The aim here is a uniaxial stress of -6.515 GPa for TiC (rock salt), to within 1.000 GPa, by adjusting the strain along [001] under uniaxial stress. Each trial is a calculation with MACE-MPA-0 in MACE. Only the following settings can be computed: -2, -1, +1 and +2 %.

The search opens at +1 %, with a result of 5.381 GPa. The value so far is too high. Since more stretching needs more tensile stress, the next setting to try is -2 %, on the side this points to. It gives -12.627 GPa. A straight line through the last two runs reaches the target at about -1.0 %. The nearest available setting is -1 %, which gives -5.987 GPa. That result lies within the tolerance, and the search ends here, after three runs.